This search looks among 14 crystals of four elements for an effective electron mass of 0.18 mₑ within 0.03 mₑ. Each candidate is calculated in turn with PBEsol in VASP 6.6.1. Earlier calculations already provide minimum direct gap for all candidates, summarised in this table.

<table>
<tr><th>candidate</th><th>structure</th><th>minimum direct gap (eV)</th></tr>
<tr><td>YSc2InN4</td><td>P2/m</td><td>0.7</td></tr>
<tr><td>Mg2HfTiO6</td><td>I4/m</td><td>2.6</td></tr>
<tr><td>Be3HgSe2S2</td><td>R3m</td><td>0.4</td></tr>
<tr><td>K6BiSbO8</td><td>P2</td><td>1.3</td></tr>
<tr><td>ScInCu2O4</td><td>R-3m</td><td>1.1</td></tr>
<tr><td>TaNbIn2O8</td><td>P2</td><td>3.5</td></tr>
<tr><td>LiLa4GaO8</td><td>C2/m</td><td>2.6</td></tr>
<tr><td>Ca2LaNbO6</td><td>Fm-3m</td><td>3.0</td></tr>
<tr><td>Ag6HS2Cl</td><td>C2</td><td>1.3</td></tr>
<tr><td>Al2InSb2As</td><td>I-4m2</td><td>0.3</td></tr>
<tr><td>Si2SnCO8</td><td>P3m1</td><td>2.7</td></tr>
<tr><td>La2MgSiO6</td><td>P4/mmm</td><td>3.1</td></tr>
<tr><td>HfTiPb2S6</td><td>Amm2</td><td>0.9</td></tr>
<tr><td>Zr3SiGe2N8</td><td>Pm</td><td>2.0</td></tr>
</table>

The choice of candidates draws on earlier results for crystals of four elements, in which those with a larger minimum direct gap mostly show a larger effective electron mass.

The search begins with ScInCu2O4, which gives 0.49 mₑ.

Too high. Next is Al2InSb2As, whose minimum direct gap of 0.3 eV is smaller, with a result of 0.04 mₑ.

From the last two results, a straight line points to a minimum direct gap of about 0.5 eV. Closest to that is Be3HgSe2S2, with 0.4 eV, which gives 0.18 mₑ.

The search is complete after three runs, since this crystal meets the target.